To find which of 16 crystals that contain titanium reaches a maximum zone-centre phonon frequency without LO shift of 751.2 cm⁻¹ to within 20.0 cm⁻¹, candidates were calculated in turn using PBEsol as implemented in the unnamed code. Earlier calculations give the volume per atom for each candidate, as shown below.

```
candidate            volume per atom (Å³)
TiAl4Mo (Amm2)                       15.2
K2TiSb2S6 (P-3)                      25.2
TiTaGe2 (P4mm)                       16.2
TiNb4CN4 (P3m1)                      10.6
Ti4CN3 (P4/mmm)                       9.4
Zr2HfTiN4 (P4/mmm)                   11.2
TiAlNiAg (P4mm)                      14.3
TiWN (R3m)                           11.9
TiCoAg2 (P4mm)                       14.9
TiVGe2 (P4/mmm)                      16.0
HfTiO4 (P2_1/c)                      11.4
ZrTiSi (P4/nmm)                      17.1
Mg2TiO4 (P-3m1)                      11.3
Ba2Ti3PbO9 (P4/mmm)                  12.4
TiTaNb2N4 (P3m1)                     10.2
Ti3SiCN3 (P4mm)                       9.1
```

The choice was guided by earlier results for crystals that contain titanium, in which a larger volume per atom usually accompanied a lower maximum zone-centre phonon frequency without LO shift.

The initial candidate, Ba2Ti3PbO9, has a calculated maximum zone-centre phonon frequency without LO shift of 699.1 cm⁻¹.

The value being too low, the search turns to Mg2TiO4, which has a smaller volume per atom (11.3 Å³). Its calculated value is 757.0 cm⁻¹.

Mg2TiO4 meets the target with 757.0 cm⁻¹, after two runs.